Screening crystals that contain calcium by volume per atom

This search goes through 8 crystals that contain calcium to find one with a volume per atom of 13.5 Å³ within 0.6 Å³. Candidates are calculated one by one using PBEsol in VASP.

For every candidate, the mean atomic mass is known beforehand and listed here.

```
candidate   structure  mean atomic mass (u)
CaMnZn2        P4/nmm                    56
CaSb2          P2_1/m                    95
CaHf2PbO6        Amm2                    70
Ca2ZrPtO6        C2/m                    46
Sr3Ca      Cu3Au type                    76
Ca4CdO5          Immm                    35
Ca3LiRuO6        R-3c                    29
CaGa2CdPd      P4/nmm                    80
```

Among crystals that contain calcium, a higher mean atomic mass mostly goes with a larger volume per atom, according to earlier results. That helps us decide which candidate to try.

Our first candidate, CaGa2CdPd, gives a volume per atom of 20.1 Å³.

To bring the result down, we choose CaHf2PbO6, whose mean atomic mass of 70 u is lower. Its result is 13.4 Å³.

This is the crystal we were looking for, so the search stops here.